Which of the crystals of three elements reaches the wanted Young's modulus

The aim here is to find which of 9 crystals of three elements has a Young's modulus of 404.0 GPa within 9.0 GPa, calculating the Young's modulus with revPBE in the unnamed plane-wave code for one candidate at a time. The following table gathers the volume per atom of the candidates, taken from earlier calculations.

| candidate | structure | volume per atom (Å³) |
|---|---|---|
| BaBe3O4 | P-62c | 11.24 |
| AlSbO3 | cubic perovskite | 10.80 |
| AlRuO3 | cubic perovskite | 10.39 |
| Al3As2P | Cmc2_1 | 22.93 |
| NbCrC2 | P4/mmm | 10.44 |
| CrMoC2 | P4/mmm | 9.85 |
| ScAlO3 | cubic perovskite | 9.86 |
| TaCrC2 | P4/mmm | 10.46 |
| AlBiO3 | cubic perovskite | 11.11 |

Earlier results for crystals of three elements show that those with a larger volume per atom mostly have a lower Young's modulus, and this guided the choice of candidates. The search begins with AlRuO3, which gives a Young's modulus of 217.3 GPa. Since the result lies below the target, the next candidate has a smaller volume per atom. It is CrMoC2, at 9.85 Å³, and it gives 395.4 GPa. That matches 404.0 GPa within the tolerance, so this crystal is the one being looked for.